Which of 14 crystals of space group P31m has an effective hole mass of 0.191 mₑ, within 0.010 mₑ? We calculate the effective hole mass one candidate at a time with r2SCAN in the unnamed plane-wave code. From earlier calculations, the candidates have the following values of band gap.

<table>
<tr><th>candidate</th><th>band gap (eV)</th></tr>
<tr><td>Zn2CdHg3Se3S3</td><td>0.53</td></tr>
<tr><td>ScIn5N6</td><td>0.99</td></tr>
<tr><td>Al5InAs6</td><td>1.92</td></tr>
<tr><td>Al6Sb3As2P</td><td>0.78</td></tr>
<tr><td>Al5InSb6</td><td>1.20</td></tr>
<tr><td>Zn5CdTe6</td><td>1.65</td></tr>
<tr><td>Al5InP6</td><td>2.19</td></tr>
<tr><td>Ga6AsN5</td><td>1.44</td></tr>
<tr><td>Si9Ge2Sn</td><td>0.50</td></tr>
<tr><td>Al3Ga2InP6</td><td>1.86</td></tr>
<tr><td>MgCd5SeS5</td><td>1.84</td></tr>
<tr><td>GaB5P6</td><td>1.19</td></tr>
<tr><td>Si6Ge5Sn</td><td>0.49</td></tr>
<tr><td>AlGa2In3As3P3</td><td>0.66</td></tr>
</table>

Earlier results for crystals of space group P31m show that those with a larger band gap mostly have a larger effective hole mass, which guides our choice among them.

MgCd5SeS5 comes first, and its effective hole mass is 0.473 mₑ. The value is above the target. The next candidate should have a smaller band gap. Si6Ge5Sn has 0.49 eV, and it gives 0.173 mₑ. Fitting a straight line to the last two results gives a band gap near 0.57 eV. Running Zn2CdHg3Se3S3, at 0.53 eV, yields 0.177 mₑ. Since the value falls short, we try Al6Sb3As2P, whose band gap is larger at 0.78 eV. It gives 0.273 mₑ. The result is above the target. Next is AlGa2In3As3P3, with a smaller band gap of 0.66 eV, giving 0.187 mₑ. With this result the crystal meets the target of 0.191 mₑ, and we stop after five runs.